The aim is to find the pressure that brings the volume per atom of MgZn4O5 (R3m) to 11.450 Å³, to within 0.060 Å³. Each run is a calculation with PBEsol in VASP 6.6.1. Calculations are available only at 0, 5, 10 and 20 GPa.

Starting at 0 GPa, the result is 11.849 Å³. So far the value is too high. It is known that pressure lowers the volume per atom, and this points to 5 GPa as the next setting. The calculation there gives 11.463 Å³. This meets the target of 11.450 Å³ within the tolerance, which ends the search.